Among 11 crystals of space group P4/mbm, a crystal is sought whose bulk modulus is 167 GPa ± 4 GPa. Candidates are calculated one by one with PET-OMat-S in UPET.

The table lists the mean nearest-neighbour distance of each candidate as obtained in earlier calculations.

```
candidate	mean nearest-neighbour distance (Å)
Hf3Ga2	2.696
Hf2TaSi2	2.577
Zr2WSi2	2.570
Sc2Pd2Pb	2.844
CaY2Ge2	2.868
MnFeB	2.127
Lu2Pd2Sn	2.852
Lu2AgGe2	2.718
Ga3Ge2	2.723
Sc2Ag2Sn	2.861
ReMoO6	1.894
```

Rule from earlier results, limited to crystals of space group P4/mbm: a larger mean nearest-neighbour distance mostly goes with a lower bulk modulus. This rule guides the choice.

Hf3Ga2 is calculated first. Its bulk modulus is 122 GPa. Since the value lies below the target, Hf2TaSi2 is chosen for its smaller mean nearest-neighbour distance of 2.577 Å. It yields 166 GPa. With this result the crystal matches the target of 167 GPa within the tolerance, and the search stops.